Setting the maximum zone-centre phonon frequency without LO shift of CdCl2 (R-3m) through the biaxial strain in the (0001) plane

The task is to find the biaxial strain in the (0001) plane at which CdCl2 (R-3m) has a maximum zone-centre phonon frequency without LO shift of 221.75 cm⁻¹, within 0.40 cm⁻¹, using PBE+D3(BJ) in VASP 6.6.1. Calculations are available only at the following settings: -1, 0, +1 and +2 %.

The run at +2 % comes first and gives 218.86 cm⁻¹.
A value that is too low at an extreme setting leaves one direction open. The search moves to 0 %, which gives 224.13 cm⁻¹.
The last two runs, joined by a straight line, meet the target at about +0.9 %. The run at +1 %, the nearest available, gives 221.56 cm⁻¹.
This is within the tolerance, which ends the search after three runs.